Tuning the density of InP (zinc blende) by share of P replaced by As

The aim is to find the share of P replaced by As at which InP (zinc blende) has a density of 5.304 g/cm³ to within 0.040 g/cm³. Each run is a vdW-DF-cx calculation in SIESTA. The accessible settings are limited to 0, 25, 50, 75 and 100 %.

The search begins at 25 %, with a result of 4.843 g/cm³. This is too low, and one run does not show which way to go. A second run at 0 % gives 4.623 g/cm³. A straight line through the last two runs reaches the target at about 77 %. The nearest available setting is 75 %, which gives 5.238 g/cm³. The last step did not go far enough. Continuing in the same direction to 100 % yields 5.418 g/cm³. The search ends without a match. The results at 75 % and 100 %, which are neighbours among the available settings, bracket 5.304 g/cm³, yet both fall outside the tolerance. 75 % comes closest, at 5.238 g/cm³. Linear interpolation puts the target near 84 %.

Table of all runs in chronological order:

```
share replaced (%),density (g/cm³)
25,4.843
0,4.623
75,5.238
100,5.418
```